MgIn4CdS8 (F-43m): the share of In replaced by Al required for a prescribed bulk modulus

To determine at which share of In replaced by Al the bulk modulus of MgIn4CdS8 (F-43m) comes to 73.0 GPa (within 0.3 GPa), we performed a series of PET-OMAD-S calculations with UPET. Runs can be carried out only at 25, 50, 75 and 100 %, with no intermediate settings.

The first run, at 50 %, gives 73.7 GPa.

As the value exceeds the target and one run alone gives no indication of direction, we tried 75 % next and obtained 79.3 GPa.

The direction proved wrong, so we continued at 25 %, on the opposite side, where the result is 72.0 GPa.

Neither 25 % nor 50 %, which are adjacent among the available settings, brings the result within the tolerance, even though the target of 73.0 GPa lies between their results. The closest is 50 %, with 73.7 GPa. On a straight line between the two results, the target would be reached at about 40 %.